Runs with PET-OMat-S in UPET are used to find a crystal with a transverse speed of sound of 3.599 km/s, within 0.050 km/s. There are 10 crystals that contain iron to choose from, and they are calculated one at a time. The table shows the mean nearest-neighbour distance for each candidate. These values were obtained in earlier calculations.

```
candidate           mean nearest-neighbour distance (Å)
Fe3Ge2Pb (P6/mmm)                                2.5173
FeCo3Ni (Cm)                                     2.4762
FeCo3B2 (Fmm2)                                   2.1248
FeRu2Sn3 (Imma)                                  2.6763
FeNi4 (C2/m)                                     2.4785
MnFeCo (Cmme)                                    2.4315
Mn2Fe9Co (P-6m2)                                 2.4080
Mn3Fe6SiGe2 (Immm)                               2.4245
FeRuSi4 (P4/mmm)                                 2.3512
Fe3Si (Fm-3m)                                    2.4159
```

Among crystals that contain iron, a larger mean nearest-neighbour distance mostly goes with a lower transverse speed of sound. The search uses this to pick candidates.

A first calculation for FeRuSi4 yields a transverse speed of sound of 4.157 km/s.

The result is too high. So the search turns to a larger mean nearest-neighbour distance. The choice is Fe3Ge2Pb, at 2.5173 Å. Its result is 2.617 km/s.

A straight line through the last two results puts the target at a mean nearest-neighbour distance of about 2.4114 Å. Among the remaining candidates, Mn2Fe9Co comes nearest, at 2.4080 Å. It gives 3.752 km/s.

The straight line through the last two results points to a mean nearest-neighbour distance of about 2.4227 Å. The next candidate is Mn3Fe6SiGe2, at 2.4245 Å. Its value is 3.624 km/s.

This value is close enough to the target. No further crystal is checked.